Target: band gap of W2Te3S (single layer) equal to 1.29 eV, tolerance 0.02 eV. Variable: biaxial strain in its plane. Method: PBEsol. Program: GPAW. Runs are available only at the following settings: -1.5, 0, +1.5 and +3 %.

The first run is made at 0 % and gives 1.24 eV.

The value is too low, and the direction of change is not yet known. A second run at −1.5 % gives 1.28 eV.

This value lies within the tolerance around the target of 1.29 eV, so the search stops here.